Here, PET-OMat-S calculations in UPET 0.3.1 locate the thickness of a film with (001) faces that gives TiAu2 (I4/mmm) a mean nearest-neighbour distance of 2.839 Å to within 0.001 Å. Runs are possible at 4.2, 8.5, 12.7 and 16.9 Å only.

The first run, at 16.9 Å, gives 2.821 Å. The first result, from a setting at the end of the range, lies below the target. The remaining settings all lie on one side, and the search picks 12.7 Å from them. This run returns 2.824 Å.

The value moved toward the target without reaching it. A run further on, at 4.2 Å, gives 2.839 Å. With this result inside the tolerance, the search concludes after three runs.